The density of PbO (P4/nmm) as a function of share of Pb replaced by Sr

The question here concerns PbO (P4/nmm): for what share of Pb replaced by Sr is its density equal to 9.210 g/cm³, within 0.200 g/cm³? I address it with r2SCAN+rVV10, as implemented in VASP. Calculations are available only at the following settings: 0, 25, 50, 75 and 100 %.

The first run, at 75 %, gives 6.523 g/cm³.

That is too low, but from one point alone I cannot tell which direction raises it. I therefore tried 25 % and obtained 8.387 g/cm³.

The straight line through the previous two results meets the target near 3 %. I chose 0 % as the closest setting and obtained 9.327 g/cm³.

With this result inside the tolerance, no further runs are needed. The search took three runs.

All of the runs discussed so far appear in the table that follows, in the order in which I performed them.

| share replaced (%) | density (g/cm³) |
|---|---|
| 75 | 6.523 |
| 25 | 8.387 |
| 0 | 9.327 |